Choosing the biaxial strain in the (001) plane at which MgZnAl4O8 (Cm) attains a required density

At which biaxial strain in the (001) plane does the density of MgZnAl4O8 (Cm) reach 3.94 g/cm³, to within 0.01 g/cm³? Calculations with r2SCAN in VASP 6.6.1 are used to find out. The choice of settings is limited to -1.5, -0.75, 0, +0.75 and +1.5 %, and no further values can be calculated.

We begin at +1.5 %, which gives 3.92 g/cm³. So far the result is too low. Given that stretching a crystal usually lowers its density, the setting on the side indicated is 0 %, and it yields 3.97 g/cm³. The last two points, joined by a straight line, reach the target at about +0.90 %. The closest available setting, +0.75 %, gives 3.94 g/cm³. The value lies inside the tolerance, so the search finishes with three runs.